### Locating a target minimum direct gap among crystals that contain sulfur

Using PBEsol in Quantum ESPRESSO, candidates from 12 crystals that contain sulfur are calculated one after another to find a minimum direct gap of 1.241 eV, within 0.070 eV.

Each candidate's formation energy, known from earlier calculations, appears in the following table.

| candidate | formation energy (eV/atom) |
|---|---|
| LiTaS3 (Amm2) | -0.832 |
| ZnS (P3m1) | -0.824 |
| Mg3SeS2 (I-4m2) | -1.345 |
| ZrHf2TiS8 (I-42m) | -1.342 |
| ZnCd3Se2S2 (Cm) | -0.615 |
| Mg6Cd2SeS7 (Cm) | -1.198 |
| Zn3Te2S (P3m1) | -0.468 |
| Zn4GeS6 (Cc) | -0.604 |
| Na6LiCuS4 (C2/m) | -0.965 |
| PtS (P4_2/mmc) | -0.468 |
| ZnS (zinc blende) | -0.825 |
| RbAuH2S2 (Pm) | -0.365 |

Guiding the choice is a trend seen in earlier results for crystals that contain sulfur, where a higher formation energy mostly goes with a smaller minimum direct gap. First in line is Zn3Te2S, whose minimum direct gap is 0.353 eV. This is too low, so a crystal with a lower formation energy is next: LiTaS3, with -0.832 eV/atom. It gives 1.204 eV. Thus the crystal being looked for is found after two runs.